The target is a shear modulus of 15 GPa, within 2 GPa. The candidates are 8 crystals that contain lanthanum. Each run uses MACE-MPA-0+D3(BJ) in MACE 0.3.16 on one candidate. The following table gives the mean nearest-neighbour distance of each candidate. The values come from earlier calculations.

| candidate | mean nearest-neighbour distance (Å) |
|---|---|
| LaScAl2O6 (P4/mmm) | 1.985 |
| LaGaBi2O6 (R3) | 2.132 |
| LaYGeI2 (R3m) | 3.062 |
| La2AlGaO6 (R-3) | 2.023 |
| NaLaHf2O6 (P4/mmm) | 2.199 |
| LaAlAg2O4 (C2/m) | 2.033 |
| NaLaZr2O6 (P4/mmm) | 2.228 |
| KLaZr2O6 (Pmm2) | 2.193 |

Within crystals that contain lanthanum, the shear modulus is mostly lower where the mean nearest-neighbour distance is larger. This rule from earlier results directs the search.

A first calculation for NaLaZr2O6 yields a shear modulus of 69 GPa.

This is above the target. The next crystal is LaYGeI2, whose mean nearest-neighbour distance of 3.062 Å is larger. It gives 15 GPa.

This value is close enough to the target. No further crystal is checked.